## Searching crystals of space group Imm2 that contain phosphorus for a chosen effective hole mass

Here we look for a crystal with an effective hole mass of 0.229 mₑ, within 0.008 mₑ, among 8 crystals of space group Imm2 that contain phosphorus. One candidate at a time is calculated with PBE+D3(BJ) using GPAW. The structures used here were relaxed beforehand with a different method, PBEsol.

Since the band gap of each candidate was calculated earlier, we can list it right away:

| candidate | band gap (eV) |
|---|---|
| In3AsP2 | 0.30 |
| Al3AsP2 | 1.46 |
| AlGaInP3 | 1.54 |
| Ga2InAsP2 | 0.78 |
| Ga3AsP2 | 1.43 |
| GaIn4P5 | 0.81 |
| AlGa2AsP2 | 1.55 |
| Al5AsP4 | 1.41 |

Among crystals of space group Imm2 that contain phosphorus, those with a larger band gap have mostly shown a larger effective hole mass in earlier results. That rule guides the choice here.

The first candidate is Ga3AsP2, and its effective hole mass comes out as 0.198 mₑ.

Because the result is too low, we choose AlGa2AsP2, whose band gap of 1.55 eV is larger. Its result is 0.224 mₑ.

This crystal matches the target, which ends the search after two runs.